The question is which of 9 films with (11-20) faces that contain nitrogen has a band gap of 1.16 eV, within 0.05 eV. The band gap is calculated for one candidate at a time, with LDA in Quantum ESPRESSO. The table below gives the mean nearest-neighbour distance for each candidate. These values come from earlier calculations.

| candidate | crystal structure | film | mean nearest-neighbour distance (Å) |
|---|---|---|---|
| ScGaN2(11-20) | R-3m | 9.3 Å | 2.02 |
| TiWCN(11-20) | P3m1 | 7.2 Å | 2.05 |
| B2PN(11-20) | R3m | 5.8 Å | 1.56 |
| Nb2N(11-20) | P-31m | 10.5 Å | 2.10 |
| HfMoCN(11-20) | P3m1 | 5.9 Å | 2.06 |
| Y2Ga5In3N10(11-20) | – | 8 Å, Y at the surface | 1.96 |
| YSc2AlN4(11-20) | R3m | 7.9 Å | 2.06 |
| ZrHfN2(11-20) | P-6m2 | 4.7 Å | 2.09 |
| Sc2InN3(11-20) | P3m1 | 6.9 Å | 2.02 |

Within films with (11-20) faces that contain nitrogen, crystals with a larger mean nearest-neighbour distance mostly show a smaller band gap. This comes from earlier results. It guides which candidate we try.

The first crystal tried is YSc2AlN4(11-20). The result is 0.56 eV.

The result is too low. The search moves to a smaller mean nearest-neighbour distance. The next candidate is Y2Ga5In3N10(11-20), at 1.96 Å. It yields 1.24 eV.

The value lies above the target. So the next candidate should have a larger mean nearest-neighbour distance. We take ScGaN2(11-20), whose mean nearest-neighbour distance is 2.02 Å. The result is 1.13 eV.

This value is close enough to 1.16 eV. The search is complete after three runs.